One candidate at a time, HSE06@PBE calculations in GPAW 26.7.0 give the minimum direct gap of 14 crystals that contain fluorine, with the aim of reaching 3.6 eV within 0.2 eV. The crystal structures had been relaxed with PBE before these calculations. For every candidate, the mean atomic mass is known in advance. The values are as follows.

| candidate | structure | mean atomic mass (u) |
|---|---|---|
| CaSnF6 | R-3 | 34.1 |
| CdPbF4 | R-3m | 65.9 |
| CsSbF6 | R-3 | 46.1 |
| ZnF2 | fluorite | 34.5 |
| CaF2 | rutile | 26.0 |
| InTlBi2F8 | Cm | 74.1 |
| HfGe3F10 | Pmmm | 41.9 |
| Ba2Hf2N3F3 | P-4m2 | 73.1 |
| LaTaN2F2 | Cmc2_1 | 64.3 |
| CaCdF4 | P4/mmm | 38.1 |
| CsRbHfF6 | P3m1 | 56.8 |
| BaSrF4 | Pmn2_1 | 50.2 |
| Cs2GaTlI3F3 | R3m | 97.8 |
| TaO2F | P4_2/mmc | 58.0 |

Since earlier results for crystals that contain fluorine show that those with a higher mean atomic mass mostly have a smaller minimum direct gap, the mean atomic mass of each candidate offered a guide to where its minimum direct gap would lie. The first result is that of CaF2: 8.9 eV. The result lies above the target. The next candidate therefore has a higher mean atomic mass: Ba2Hf2N3F3, at 73.1 u, which gives 3.6 eV. The search ends here, as this crystal is the one that was looked for.